Calculations with rigid-ion Morse in LAMMPS were used to find the strain along [100] under uniaxial stress at which TiSi2O6 (C222) has a uniaxial stress of −2.26 GPa, within 0.20 GPa. The calculations are limited to -2, -1, +1 and +2 %.

At +2 %, the first calculation gave 2.24 GPa. So far the result is too high. It is known that more stretching needs more tensile stress. The search therefore moves to −1 %. There the value is −1.12 GPa. A linear estimate from the last two runs places the target near −2.0 %. We used the nearest available setting, −2 %, and obtained −2.24 GPa. This lies within the tolerance of the target value. No further runs are needed.